Finding the biaxial strain in the (10-10) plane at which the band gap of Zn3HgS4 (P3m1) is 2.722 eV, within 0.009 eV, took several PBE0@PBE calculations in GPAW 26.7.0, which I describe below. I should add that the structures used here had already been relaxed with PBEsol. The settings open to us are -2, -1, 0, +1 and +2 %, and no other values can be run.

The first run, at +2 %, gave 2.446 eV.

Because the run at the end of the range already gave too low a value, the remaining candidates all lay on one side of it. Of those, 0 % was next, and it gave 2.663 eV.

On a straight line through the previous two points the target falls at about -0.5 %. Taking the nearest setting, -1 %, gave 2.697 eV.

A straight line through the last two runs reaches the target at about -1.7 %, and the nearest setting available is -2 %, which gave 2.720 eV.

Since this lies within the tolerance, the search was complete after four runs.